### Progress on screening crystals of space group Cm that contain nitrogen by minimum direct gap

Among 11 crystals of space group Cm that contain nitrogen, we are looking for a minimum direct gap of 1.971 eV, within 0.090 eV, calculating one candidate after another with r2SCAN in VASP. The crystal structures were relaxed beforehand with PBE. The table gives the known mean atomic mass of each candidate.

```
candidate   mean atomic mass (u)
YAl3N4                        28
ScAl2N3                       23
YAl2In3N6                     48
Y2GaInN4                      52
Sc2AlIn3N6                    45
YSc2Al2N5                     30
Ga2InBN4                      40
GaInBN3                       40
YScGa2N4                      41
YGaN2                         47
AlGaIn2N4                     48
```

Among crystals of space group Cm that contain nitrogen, a higher mean atomic mass has mostly gone with a smaller minimum direct gap in earlier results, so that is our guide here.

First up is AlGaIn2N4, with a minimum direct gap of 1.118 eV. To bring the value up to the target, we chose a crystal with a lower mean atomic mass, namely GaInBN3 at 40 u. The result is 1.580 eV. A straight line through the last two results puts the target at a mean atomic mass of about 33 u. Of the candidates left, YSc2Al2N5 comes closest, with 30 u, and it gives 1.869 eV. From the last two points, a straight line suggests a mean atomic mass of about 26 u. We picked YAl3N4, the closest remaining candidate at 28 u, and got 3.495 eV. We are stopping the search at this point. Based on what we have computed and on the rule we followed, the wanted mean atomic mass lies somewhere between 28 u and 30 u. None of the candidates still untried sits in that interval. For the record, YSc2Al2N5's value of 1.869 eV was the closest we got.